Here we're looking for the share of N replaced by P that gives InN (wurtzite) a lattice parameter c of 6.67 Å, within 0.06 Å. The calculations are done with MACE-MPA-0+D3(BJ) in MACE 0.3.16. The runs are limited to 0, 25, 50, 87.5 and 100 %, with nothing in between.

Starting at 100 %, we get 6.85 Å. Here the first run already used the outermost setting and landed too high. With only one side left to try, we take 50 %, and the result is 6.24 Å.

A linear estimate based on the last two runs says about 85 %. The nearest setting we have is 87.5 %, giving 6.66 Å. That's within the tolerance of the target, so we can stop here.

Putting all of those runs in one place, in order, gives the following table.

| share replaced (%) | c (Å) |
|---|---|
| 100 | 6.85 |
| 50 | 6.24 |
| 87.5 | 6.66 |